Calculations with MACE-MPA-0 in MACE are used to determine the pressure at which BPO4 (I-4) reaches a volume per atom of 9.0 Å³, allowing a deviation of 0.1 Å³. Calculations are available only at 0, 4, 8 and 16 GPa, so the answer can be given only in terms of these settings.

The first run, at 0 GPa, gives 11.1 Å³.

The present value is too high. Given that pressure lowers the volume per atom, the appropriate step is towards 4 GPa, and the run at that setting returned 10.3 Å³.

From a straight line through the last two results, the target should be reached at about 10.5 GPa, and the run at the nearest available setting, 8 GPa, yields 9.7 Å³.

A linear estimate from the two latest runs gives about 12.7 GPa for the target, and the nearest available setting, 16 GPa, produces 9.0 Å³.

The result is thus within the tolerance, which concludes the search after four runs.